We have 10 crystals that contain magnesium. We want one with a formation energy of -1.55 eV/atom, give or take 0.07 eV/atom. Each candidate is calculated separately with SevenNet-l3i5 in SevenNet.

The next table shows one known value per candidate. It is the volume per atom, taken from earlier calculations.

```
candidate   structure  volume per atom (Å³)
Mg3GaInO6         R3m                 12.18
Mg2GaNi3         R-3m                 13.93
MgZnCd4N4      P4/nmm                 15.48
MgZnO2       I4_1/amd                  9.94
MgZn4O5          R-3m                 10.08
Ca3MgO          Pm-3m                 25.45
Mg3SeO2         P-3m1                 13.36
Mg2SeS         P6_3mc                 24.99
Sr3MgNb2O9      P-3m1                 13.37
Mg3Zn5O8         P3m1                 12.34
```

Earlier results for crystals that contain magnesium show a trend. Those with a larger volume per atom mostly have a higher formation energy. We use this to guide our choice.

First we calculate MgZnCd4N4. The result is 0.40 eV/atom. The target is lower than this. We move to a crystal with a smaller volume per atom. That is MgZnO2, at 9.94 Å³. The result is -2.00 eV/atom. By a straight line through the last two points, the target lies near 10.98 Å³ in volume per atom. MgZn4O5 (10.08 Å³) is nearest and gives -1.58 eV/atom. This is the crystal we were looking for. The search stops here.